Volume per atom of NiPtGe2 (Pmn2_1) as a function of strain along [001] under uniaxial stress, and where it meets the target

For NiPtGe2 (Pmn2_1), the aim is to find the strain along [001] under uniaxial stress at which the volume per atom becomes 15.48 Å³, within 0.01 Å³. This was done with PBE, using VASP. Keep in mind that we can run it at 0, +1, +2 and +3 %, and at no other setting.

I started at 0 %, which gave 15.43 Å³.

Up to now the value is too low. It is known that stretching a crystal usually gives it more volume. Following that, the search moves on to +2 %, where the result is 15.55 Å³.

A linear estimate from the last two runs gives about +0.8 %. The next run was therefore at +1 %, the nearest available setting, with a result of 15.49 Å³.

That meets the target within the tolerance, so there was no need to go further. In all, the search used three runs.